# Steering C (diamond) towards a target volume per atom through the strain along [111] under uniaxial stress

Our target is a volume per atom of 5.48 Å³ for C (diamond), within 0.01 Å³, and the setting to vary is the strain along [111] under uniaxial stress. Each run is an AIREBO calculation in LAMMPS 22 Jul 2025. Any answer has to come from a short list, since runs are available at -2.4, -1.2, 0, +1.2 and +2.4 % and nowhere in between.

Starting at +2.4 %, we obtain 5.77 Å³. At this point the value is too high. It is well established that stretching a crystal usually gives it more volume, so 0 % is the sensible next step. It gives 5.62 Å³. Drawing a straight line through the two most recent results puts the target near -2.2 %. We run at -2.4 %, the closest setting on offer, and get 5.48 Å³. The search is over: the run at -2.4 % gives 5.48 Å³, which meets the target of 5.48 Å³. It took three runs.